Adjusting biaxial strain in the (0001) plane to reach a target mean nearest-neighbour distance in Mg3ZnSi2O8 (R-3m)

Target for this search: a mean nearest-neighbour distance of 1.7992 Å for Mg3ZnSi2O8 (R-3m), within 0.0005 Å, set by choosing the biaxial strain in the (0001) plane. The runs are done with SevenNet-0 in SevenNet. Runs are possible only at the following settings: 0, +0.8, +1.6 and +2.4 %.

Starting at +2.4 %, the calculation gives 1.8100 Å. Our value at this stage is too high, and stretching a crystal usually moves its atoms apart. The next setting is therefore +1.6 %, with a result of 1.8065 Å. Following a linear estimate from the last two results, the target lies near -0.07 %, so the next run is at 0 %. It gives 1.7992 Å. With this result inside the tolerance, no further runs are needed.